**Minimum direct gap of LaGaO3 (R-3c) as a function of strain along [1-100] under uniaxial stress**

At which strain along [1-100] under uniaxial stress does the minimum direct gap of LaGaO3 (R-3c) equal 4.49 eV, within 0.01 eV? The question is answered by r2SCAN calculations in the unnamed plane-wave code. No settings other than 0, +1.2, +2.4 and +3.6 % are accessible to calculation.

A first calculation at +2.4 % gives a value of 4.39 eV.

Since the value is too low and its dependence on the setting is not yet known, a further run is made at +3.6 %. It gives 4.29 eV.

The straight line through the two most recent points crosses the target at about +1.2 %. A run at +1.2 %, the nearest available setting, gives 4.49 eV.

This result lies within the tolerance, and the search ended.